Among 10 films with (100) faces, an electron affinity of 1.3 eV (tolerance 0.1 eV) is sought. Each candidate is calculated in turn with PBE using Quantum ESPRESSO 7.5. Earlier calculations give the band gap of each candidate:

```
candidate         crystal structure                     film  band gap (eV)
Zn3Cd2TeSe4(100)               Imm2                    6.3 Å            1.5
Ge3Sn(100)                   Pmn2_1          6.3 Å, H-capped            1.7
Al3Ga2As5(100)                I-4m2                    4.1 Å            1.8
In5AsP4(100)                   Imm2                    6.4 Å            0.7
HfSiSe(100)                  P4/nmm                    7.1 Å            0.2
GaAlN2(100)                       –  10 Å, Al at the surface            2.3
ZnSnO3(100)                    C2/m                   19.0 Å            0.6
ScGaO3(100)                    C2/m                   12.7 Å            3.4
LiAg3Cl4(100)                  C2/m                    6.4 Å            2.1
BaClF(100)                   P4/nmm                    8.9 Å            5.1
```

Trend from earlier results, limited to films with (100) faces: larger band gap, mostly smaller electron affinity. Candidates are picked accordingly. The search starts with LiAg3Cl4(100), which gives 3.8 eV. Since the value is above the target, a candidate with a larger band gap follows: BaClF(100), at 5.1 eV. Result: 1.3 eV. This is the crystal that was looked for, after two runs.